Which biaxial strain in the (110) plane gives Al5In2As7 (I-4m2) a strain normal to the plane of 2.26 %, to within 0.30 %? Runs with PET-MAD-S 1.6 in UPET 0.3.1 settle the question. Only the settings -3, -1.5, +1.5 and +3 % are available for runs.

Run one uses -3 % and returns 2.98 %. The current value is too high. From physics we know that a crystal that is stretched in a plane usually gets thinner across it, so +1.5 % is the sensible next choice. It yields -1.54 %. The runs at -3 % and +1.5 % enclose the target. The next run, at -1.5 % in between, yields 1.52 %. No setting reaches the target of 2.26 %. The neighbouring settings -3 % and -1.5 % give results on either side of it, but neither lies within the tolerance. The closer one is -3 %, with 2.98 %. A straight line between the two results crosses the target at about -2.3 %.